Search among crystals of space group R3 for a target degree of spin polarisation near the Fermi level

Which of 10 crystals of space group R3 has a degree of spin polarisation near the Fermi level of 98.98 %, within 3.00 %? The degree of spin polarisation near the Fermi level is calculated with PBEsol in VASP, one candidate at a time. Mean nearest-neighbour distance for each candidate, from earlier calculations:

```
candidate   mean nearest-neighbour distance (Å)
Ti2FeNiO6                                  1.91
MnCo3Ge3Pb                                 2.38
MnCo3Sn3Pb                                 2.59
Cr2AlCuSe6                                 2.48
MnCo3Si3Pb                                 2.31
NiCuSn2O6                                  2.04
Cr2AlCuTe6                                 2.67
Co3Ni3Pd                                   2.43
FeRuSb2O6                                  2.02
Sc2RuBiO6                                  2.06
```

Earlier results for crystals of space group R3 show that those with a larger mean nearest-neighbour distance mostly have a lower degree of spin polarisation near the Fermi level. Used this to choose the next candidate.

Run 1: Co3Ni3Pd, with a degree of spin polarisation near the Fermi level of 70.93 %.

Result below target. Next candidate Sc2RuBiO6, whose mean nearest-neighbour distance of 2.06 Å is smaller. It gives 95.15 %.

The last two results, joined by a straight line, meet the target at a mean nearest-neighbour distance of about 2.00 Å. Of the remaining crystals, FeRuSb2O6 (2.02 Å) is closest. It gives 26.39 %.

The result for FeRuSb2O6 moved away from the target, against the rule of thumb, so mean nearest-neighbour distance is not all that counts. Carrying on. Result below target. Next candidate Ti2FeNiO6, whose mean nearest-neighbour distance of 1.91 Å is smaller. It gives 100.00 %.

This crystal meets the target of 98.98 %. Search ended after four runs.